To locate the strain along [1-100] under uniaxial stress giving a maximum zone-centre phonon frequency without LO shift of 342 cm⁻¹ (within 1 cm⁻¹) for La2SeCl2F2 (R-3m), a series of HSE06+D3(BJ) calculations was run in the unnamed code. The grid of settings comprised -2.4, -1.2, 0, +1.2 and +2.4 % only.

Starting at +2.4 %, we obtained 327 cm⁻¹. A value that was too low came from the first run, which used an extreme setting. The remaining settings all lay on one side, so 0 % was taken next, with a result of 331 cm⁻¹.

The change was in the right direction but insufficient. Continuing to -1.2 % gave 342 cm⁻¹. With this result inside the tolerance, the search ended.